Question for this entry: at which strain along [1-100] under uniaxial stress does the density of SrGa2 (P6/mmm) come to 5.00 g/cm³ (within 0.01 g/cm³)? I answer it with r2SCAN runs in VASP. For this, I am restricted to runs at -4.5, -3, -1.5 and 0 %.

First setting tried: 0 %. Result: 4.90 g/cm³. So far the result is too low. I know that stretching a crystal usually lowers its density, so the next setting to try was -1.5 %. It gave 4.95 g/cm³. A straight line through the last two runs reaches the target at about -3.0 %. The nearest setting available is -3 %, which gives 5.00 g/cm³. This is within tolerance, so the search ends after three runs.

For the record, these are all the runs in the order they were made.

```
strain (%)	density (g/cm³)
0	4.90
-1.5	4.95
-3	5.00
```